### Finding a specified band gap among crystals that contain indium

Which of 10 crystals that contain indium has a band gap of 1.976 eV, within 0.040 eV? We answer this by calculating one candidate at a time with HSE06@PBE in GPAW 26.7.0. All structures come from a preceding relaxation carried out with PBEsol.

We already know the mean atomic mass of all candidates, as listed here.

| candidate | mean atomic mass (u) |
|---|---|
| Al2GaInP4 (P1) | 45 |
| Al2GaIn3N6 (P31m) | 46 |
| AlGa3In8P12 (P1) | 64 |
| Al2GaInN4 (I-4) | 37 |
| YAl2InN4 (P2/m) | 39 |
| RbInSe2 (R-3m) | 90 |
| Al5InSb6 (Pm) | 82 |
| In2SeS2 (Cc) | 75 |
| InBSbP (R3m) | 70 |
| YIn2N3 (P-3m1) | 60 |

Earlier results for crystals that contain indium show that those with a higher mean atomic mass mostly have a smaller band gap. This guides the choice of the next candidate.

We start with InBSbP and obtain a band gap of 1.013 eV. We are below the target and go to a lower mean atomic mass: the calculation for YAl2InN4, with a mean atomic mass of 39 u, yields 2.597 eV. A straight line through the last two results puts the target at a mean atomic mass of about 51 u. Of the remaining candidates, Al2GaIn3N6 (46 u) comes nearest. It gives 1.862 eV. The last two results, on a straight line, point to a mean atomic mass of roughly 45 u. Among those left, Al2GaInP4 is closest (45 u). Result: 1.995 eV. This value matches the target of 1.976 eV, so the crystal is the one sought, and we stop here.